### Selection of a crystal from crystals of 5 elements for a set formation energy

A search was made among 9 crystals of 5 elements for a formation energy of −2.76 eV/atom, within 0.10 eV/atom, with each candidate calculated in turn using MACE-MPA-0 in MACE 0.3.16. The following table records the volume per atom of the candidates, taken from calculations made earlier.

| candidate | volume per atom (Å³) |
|---|---|
| Mg3Zn3TeSe3S2 (Pm) | 25.19 |
| SrCaHfNbO6 (I-4) | 13.38 |
| Mg2Zn3CdTe2Se4 (Cm) | 27.95 |
| NaCaNbBiO6 (F-43m) | 14.88 |
| VPdPt2Si2Ge2 (Pm) | 15.57 |
| Mg2ZnHgTe2S2 (Fmm2) | 28.63 |
| KLaZrSnO6 (I-4) | 13.96 |
| Hg2Sn2TeSeS2 (Pmm2) | 26.93 |
| NbGa4Fe2WGe4 (I-42m) | 15.88 |

Earlier results for crystals of 5 elements showed that those with a larger volume per atom mostly had a higher formation energy, and this guided the choice of candidates. The first calculation, for NaCaNbBiO6, yielded −2.10 eV/atom. Being too high, the result led to the choice of SrCaHfNbO6, a crystal with a smaller volume per atom of 13.38 Å³, which yielded −3.18 eV/atom. A straight line through the last two results put the target at a volume per atom of about 13.96 Å³. Of the candidates left, KLaZrSnO6 came nearest, at 13.96 Å³, and it gave −2.78 eV/atom. This crystal matched the target of −2.76 eV/atom, and the search ended after three runs.